Target: an effective hole mass of 2.152 mₑ (within 0.080 mₑ) among 9 crystals of three elements. Candidates are calculated one at a time with SCAN using VASP 6.6.1. The geometries were relaxed with PBEsol prior to these calculations.

The table lists the minimum direct gap of every candidate, taken from earlier calculations.

| candidate | structure | minimum direct gap (eV) |
|---|---|---|
| Al4InSb5 | Cm | 1.38 |
| KFeSe2 | C2/c | 1.05 |
| Li3AsO4 | Pmn2_1 | 4.86 |
| Al2AsP | R3m | 2.59 |
| TiSi4C5 | P3m1 | 1.78 |
| ZnGa2Te4 | I-4 | 1.41 |
| BaPbCl6 | R-3m | 0.68 |
| InAlSb2 | Pmn2_1 | 0.63 |
| LiNbO3 | C2/m | 4.14 |

The candidates are crystals of three elements. Earlier results for crystals of three elements indicate that a larger minimum direct gap mostly comes with a larger effective hole mass, and this guides which candidate is tried.

The first candidate is TiSi4C5, with an effective hole mass of 0.709 mₑ. Below target, so a larger minimum direct gap is needed. LiNbO3, at 4.14 eV, gives 1.493 mₑ. The result falls short of the target. Next is Li3AsO4, whose minimum direct gap is larger at 4.86 eV, and it gives 2.896 mₑ. Search result: none. The expected minimum direct gap lies between 4.14 eV and 4.86 eV, according to the search rule and the values computed so far. None of the untried candidates has a minimum direct gap in this range. The closest value, 1.493 mₑ, belongs to LiNbO3.